**Workflow record: minimum direct gap of Ga2TeSe (P-6m2) controlled by strain along [11-20] under uniaxial stress**

For Ga2TeSe (P-6m2), the strain along [11-20] under uniaxial stress was sought at which the minimum direct gap equalled 0.36 eV to within 0.01 eV. The runs used PBE+D3(BJ) in VASP. The workflow allowed runs at -2.4, -1.6, -0.8 and 0 % and at no other settings.

A first calculation was made at -1.6 %. The result was 0.29 eV. The result was too low. With only one point, the direction was unknown, so -0.8 % was tried next, and it gave 0.23 eV.

The last two runs, joined by a straight line, pointed to about -2.53 %. At -2.4 %, the closest available setting, the result was 0.35 eV. With the result within the tolerance around the target of 0.36 eV, the search was complete after three runs.